## Exercise: searching crystals of space group Pmma for a wanted entropy at 298 K

Which crystal has an entropy at 298 K of 38.4 J/(K·mol of atoms), within 0.3 J/(K·mol of atoms)? There are 12 crystals of space group Pmma to choose from. We calculate the entropy at 298 K for one at a time, with PBEsol in VASP. We already know the mean nearest-neighbour distance of every candidate from earlier calculations. The values are as follows.

```
candidate  mean nearest-neighbour distance (Å)
ScTi                                     2.886
CdAu                                     2.902
VPt                                      2.651
TaPt                                     2.776
OsRe                                     2.686
MgCd                                     3.017
SiGe                                     2.383
PtRe                                     2.687
IrMo                                     2.702
IrW                                      2.714
PtW                                      2.734
PtMo                                     2.718
```

For crystals of space group Pmma, earlier results link the two properties: a larger mean nearest-neighbour distance mostly comes with a higher entropy at 298 K. This tells us which candidate to try.

The first candidate is CdAu. Its entropy at 298 K comes out as 49.0 J/(K·mol of atoms).

We are too high. A crystal with a smaller mean nearest-neighbour distance should help. VPt has 2.651 Å and gives 31.8 J/(K·mol of atoms).

Draw a straight line through the last two points. It meets the target near a mean nearest-neighbour distance of 2.747 Å. The closest remaining candidate is PtW (2.734 Å). The result is 35.6 J/(K·mol of atoms).

Fit a straight line to the last two results. The target then lies at a mean nearest-neighbour distance of roughly 2.795 Å. So we take TaPt, whose mean nearest-neighbour distance is 2.776 Å. It gives 38.4 J/(K·mol of atoms).

This matches the target of 38.4 J/(K·mol of atoms), so this crystal is the answer.